## Which biaxial strain in its plane brings the maximum zone-centre phonon frequency without LO shift of GeBi2Te4 (single layer) to its target value

Our aim was to locate the biaxial strain in its plane at which GeBi2Te4 (single layer) has a maximum zone-centre phonon frequency without LO shift of 155.6 cm⁻¹, allowing a deviation of 1.0 cm⁻¹, and we did this through a series of PBEsol calculations in the unnamed plane-wave code. The calculations could only be carried out at 0, +1, +2 and +4 %, so the answer has to be read from these settings.

The first run, at 0 %, gave 179.6 cm⁻¹. After the first run, made at an extreme of the range, came out too high, the direction of the search was fixed, and the following run at +2 % produced 169.2 cm⁻¹. A straight line through the last two runs reaches the target at about +4.6 %. The nearest available setting is +4 %, and the run there gave 155.6 cm⁻¹. Since this is within the tolerance, the search was complete.